Sought: the strain along [010] under uniaxial stress at which Ru2SnSeS2 (Pc) has a volume per atom of 17.677 Å³, within 0.010 Å³. Calculations with PBEsol in VASP 6.6.1. Calculations can be run at 0, +1, +2 and +3 % and at no other settings.

At 0 %: 17.411 Å³. The result is too low, and stretching a crystal usually gives it more volume. The search therefore continues with +1 %, giving 17.497 Å³. A straight line through the last two results points to about +3.1 %. The nearest setting, +3 %, gives 17.671 Å³. The search is complete after three runs, as this result lies within tolerance.

The runs described above, in order:

| strain (%) | volume per atom (Å³) |
|---|---|
| 0 | 17.411 |
| 1 | 17.497 |
| 3 | 17.671 |